Matching a target density within crystals of space group Pnma that contain silicon

Among 10 crystals of space group Pnma that contain silicon we look for a crystal whose density is 7.824 g/cm³ to within 0.200 g/cm³. Each candidate is calculated separately with SevenNet-l3i5, using SevenNet.

The following table gives the known mean atomic mass of every candidate.

```
candidate  mean atomic mass (u)
HfTaSi                   129.17
ZrPtSi                   104.80
PdSi                      67.25
Ru2Si                     76.74
LaSi                      83.50
TiPtSi                    90.34
IrSi                     110.15
Co2Si                     48.65
RuSi                      64.58
HfPtSi                   133.89
```

The choice is guided by a trend seen in earlier results for crystals of space group Pnma that contain silicon: where the mean atomic mass is higher, the density is mostly higher. We start with IrSi, which gives 12.774 g/cm³. The last value is too high. Choosing a lower mean atomic mass leads to Co2Si, with a mean atomic mass of 48.65 u, which gives 7.580 g/cm³. The last value is too low. Choosing a higher mean atomic mass leads to RuSi, with a mean atomic mass of 64.58 u, which gives 7.741 g/cm³. Its result lies within the tolerance, so this is the crystal that was looked for.